### Picking a candidate from crystals that contain tin with a given effective electron mass

We have 12 crystals that contain tin and want the one whose effective electron mass is 0.267 mₑ, give or take 0.020 mₑ. Each candidate is calculated separately with r2SCAN in VASP 6.6.1. The band gap of every candidate is available from previous calculations, listed below.

```
candidate,structure,band gap (eV)
CdSnO3,Pnma,1.560
SnO2,Pccn,1.201
BaSrHfSnO6,Pmmm,4.240
Ge5SnTeSe5,P3m1,0.435
Sn2Sb2O7,Fd-3m,2.387
Ba3Ti2SnO9,Cmmm,2.694
HfCd2Cu4SnS8,Amm2,0.727
Sr3Zr2SnO9,P4/mmm,3.683
Ba4CaSn5O15,P4/mmm,1.623
Ge3Sn9O16,C222,1.782
Hf2SiSnO8,Cmm2,3.659
SiGeSn2O8,P2_1,2.241
```

A rule of thumb from earlier work on crystals that contain tin: where the band gap is larger, the effective electron mass is mostly larger. This guides the choice here.

I started with Sr3Zr2SnO9, which gives 0.443 mₑ.

To bring the value down, the next candidate needs a smaller band gap. That is Ba3Ti2SnO9, with 2.694 eV, which gives 2.179 mₑ.

The result for Ba3Ti2SnO9 moved away from the target. The band gap is a guide here, not the whole story. We are above the target, so I chose Ge5SnTeSe5, which has a smaller band gap (0.435 eV). The calculation gives 0.264 mₑ.

So this crystal is the one, found after three runs.